Among 13 crystals that contain scandium, I wanted one with a density of 3.794 g/cm³, to within 0.200 g/cm³. The density was calculated with PBEsol in GPAW 26.7.0 for one candidate at a time.

For each candidate the mean atomic mass is already known and given here.

| candidate | structure | mean atomic mass (u) |
|---|---|---|
| Sc2Zn2CdPt | Amm2 | 88.03 |
| Sr2ScBiO6 | P4/mmm | 52.52 |
| Sc2ZnSi | P4/mmm | 45.84 |
| ScInO3 | C2/m | 41.55 |
| ScGeSbTe4 | I-4m2 | 107.11 |
| ScFeS3 | cubic perovskite | 39.40 |
| LaScTa2O8 | Cm | 56.15 |
| ScAlAs2 | P-4m2 | 55.45 |
| ScCuS2 | R-3m | 43.16 |
| ScCdSi | P-6m2 | 61.82 |
| ScIn3N4 | Pm-3m | 55.68 |
| YScN2 | C2/m | 40.47 |
| ScCuW2O8 | P2 | 50.35 |

Earlier results for crystals that contain scandium show that those with a higher mean atomic mass mostly have a higher density. I used this to guide the choice.

I started with ScCdSi, which gives 5.630 g/cm³.

That is too high, so next is a crystal with a lower mean atomic mass: ScFeS3, with 39.40 u. It gives 3.780 g/cm³.

With 3.780 g/cm³, ScFeS3 reaches the target of 3.794 g/cm³. I needed two runs.